The task was to set the strain along [110] under uniaxial stress so that NbAs (I4_1md) had a volume per atom of 17.396 Å³, within 0.010 Å³. Calculations with r2SCAN in the unnamed plane-wave code answered it. The available settings were -2.25, -1.5, -0.75 and 0 %. No others could be used.

The first run was at 0 %. It gave 17.596 Å³.

So far the result was too high. It is known that stretching a crystal usually gives it more volume. That pointed to -1.5 % as the next setting. The run gave 17.461 Å³.

We drew a straight line through the last two results. It hit the target near -2.22 %. We ran the closest setting, -2.25 %, and got 17.398 Å³.

This was within the tolerance. The search stopped.